# The volume per atom of crystals that contain lithium: a targeted search

The question is which of 10 crystals that contain lithium has a volume per atom of 11.98 Å³, within 0.40 Å³. We calculate the volume per atom for one candidate at a time, with MACE-MPA-0 in MACE.

The following table gives the known mean atomic mass of the candidates.

| candidate | structure | mean atomic mass (u) |
|---|---|---|
| LiMg2InS4 | I-42m | 37 |
| Na2Li2SeO | R3m | 26 |
| Na3LiNb4N8 | R-3m | 35 |
| LiZnH2 | P4/mmm | 19 |
| LiInSn2O6 | Pmm2 | 46 |
| LiScO2 | P-6m2 | 21 |
| LiCdAg2 | Heusler | 84 |
| K5Li3O4 | P-43m | 23 |
| LiY2Si2 | P4/mbm | 48 |
| LiNbO3 | C2/m | 30 |

Earlier results for crystals that contain lithium show that those with a higher mean atomic mass mostly have a larger volume per atom. This guides the choice of the next candidate.

We begin with LiNbO3. Result: 12.66 Å³.

The result is above the target. We therefore choose a candidate with a lower mean atomic mass, namely Na2Li2SeO (26 u), and obtain 17.42 Å³.

Against expectation, the value for Na2Li2SeO moved away from the target. We keep in mind that the mean atomic mass is only a rough guide and carry on. We are above the target and go to a lower mean atomic mass: the calculation for LiZnH2, with a mean atomic mass of 19 u, yields 9.52 Å³.

Joining the two latest results by a straight line, we expect the target near a mean atomic mass of 21 u. We take LiScO2, whose mean atomic mass of 21 u is nearest, and obtain 11.77 Å³.

Hence this crystal is the one we set out to find, and the search ends.